At which strain along [1-100] under uniaxial stress does the mean nearest-neighbour distance of VPt3Se8 (P-3m1) reach 2.5189 Å, within 0.0005 Å? Calculations with PBE+D3(BJ) in GPAW answer this. At settings other than -2, -1, 0, +1 and +2 %, no runs can be done.

At 0 %, the first run gives 2.5161 Å. The value so far is too low. Since stretching a crystal usually moves its atoms apart, the next run moves to +2 %, which gives 2.5201 Å. By a linear estimate, the target lies at about +1.4 %. Running at the nearest setting, +1 %, yields 2.5186 Å. This falls within the tolerance, so the search for 2.5189 Å ends with three runs.